# Selecting from crystals that contain yttrium by density

Among 11 crystals that contain yttrium, the aim is a density of 5.9 g/cm³ within 0.2 g/cm³. Candidates are calculated one after another with PBEsol in VASP 6.6.1.

Already available for all candidates is the mean atomic mass, listed here.

| candidate | mean atomic mass (u) |
|---|---|
| YGa3In2N6 (P31m) | 51 |
| Y2AlRe2Sb (Amm2) | 116 |
| Ba2YRuO6 (Fm-3m) | 56 |
| Y3AlO6 (R3) | 39 |
| K2YTe2F (Cmmm) | 74 |
| YScAlInN4 (Pmm2) | 41 |
| YAlN2 (P-3m1) | 36 |
| Y2Sc4AlGaN8 (P1) | 35 |
| Y3VO6 (P-62m) | 41 |
| Y2HfNb (Pmm2) | 112 |
| Y3AgIr2 (P-3m1) | 127 |

For crystals that contain yttrium, earlier results point to a trend: a higher mean atomic mass mostly comes with a higher density. The choice of candidates follows it. Starting with YGa3In2N6, the calculation gives 6.2 g/cm³. This is too high, so a crystal with a lower mean atomic mass comes next: YScAlInN4, whose mean atomic mass is 41 u. It gives 5.9 g/cm³. This is the crystal that was looked for, and the search ends here.